**Search among crystals that contain tantalum for a given volume per atom**

This entry records a search among 14 crystals that contain tantalum for one with a volume per atom of 15.8 Å³, to within 0.2 Å³. Candidates are calculated one after another using PET-OMAD-S in UPET. The mean atomic mass of each candidate, known beforehand, is given in the table below.

| candidate | structure | mean atomic mass (u) |
|---|---|---|
| TaNbW2Si8 | Cmmm | 72.2 |
| ZrTa4C5 | R-3m | 87.5 |
| TiTaRu2 | P-6m2 | 107.7 |
| TaNb2Ru3 | P4/mmm | 111.7 |
| TiTaVC2 | R3m | 60.8 |
| TaVC2 | P4/mmm | 64.0 |
| HfTaV2N4 | P3m1 | 64.7 |
| TaVN2 | Pmm2 | 65.0 |
| TaVC2 | P-6m2 | 64.0 |
| Ta2CN | P3m1 | 97.0 |
| Ta4W5 | P-3m1 | 182.6 |
| Hf3TaC4 | P4/mmm | 95.6 |
| TaMo3 | P4/mmm | 117.2 |
| ZrTa3C4 | Pm-3m | 85.3 |

Previous results for crystals that contain tantalum point to a common tendency, namely that a higher mean atomic mass mostly accompanies a larger volume per atom. This informs the choice.

Starting with Ta2CN, the result was 13.3 Å³.

Too low. Following the rule of thumb, TaMo3 was chosen next for its higher mean atomic mass of 117.2 u, and it gave 15.8 Å³.

The result matches the target of 15.8 Å³, so this is the crystal that was looked for. The search took two runs.